This search looks for the biaxial strain in the (100) plane at which the mean nearest-neighbour distance of Sc3Ga2N5 (I4/mmm) hits 2.114 Å to within 0.002 Å, using PET-MAD-S 1.6 as implemented in UPET 0.3.1. Runs are possible only at 0, +1, +2 and +3 %.

A first calculation at +1 % yields 2.100 Å. The current result is too low. It helps to recall that stretching a crystal usually moves its atoms apart. Following that, we moved to +3 %, with a result of 2.129 Å. The linear estimate from the two latest results is about +2.0 %. At +2 %, the nearest available setting, the result is 2.115 Å. That meets the target of 2.114 Å within the tolerance, so no further runs are needed.